The aim is to find which of 12 crystals of three elements has a shear modulus of 33 GPa, within 3 GPa. The shear modulus is calculated for one candidate at a time with LDA in SIESTA 5.4.2. The following values of the mean nearest-neighbour distance come from earlier calculations on the candidates.

\begin{tabular}{lrr}
\hline
candidate & structure & mean nearest-neighbour distance (Å) \\
\hline
TiNbMo2 & C2/m & 2.686 \\
ZnCuS2 & P-4m2 & 2.246 \\
SrNbO3 & cubic perovskite & 2.162 \\
Ge3SeS2 & P-3m1 & 2.698 \\
GaInAs2 & P3m1 & 2.496 \\
KNbO3 & R3m & 2.088 \\
LiBiO3 & R-3c & 1.933 \\
HgCdSe2 & P4/mmm & 2.811 \\
Ga4SbP3 & Amm2 & 2.380 \\
In2CN & R-3m & 2.345 \\
Mg2AsBr & R3m & 2.555 \\
BaMoO3 & cubic perovskite & 2.161 \\
\hline
\end{tabular}

The candidates are crystals of three elements. For such crystals of three elements, earlier results link a larger mean nearest-neighbour distance with a lower shear modulus in most cases. The choice relies on this link.

The search starts with BaMoO3, which gives 114 GPa. To bring the value down, HgCdSe2 is calculated next, with a larger mean nearest-neighbour distance of 2.811 Å. It yields 33 GPa. The result matches the target of 33 GPa within the tolerance, so this crystal is the one sought.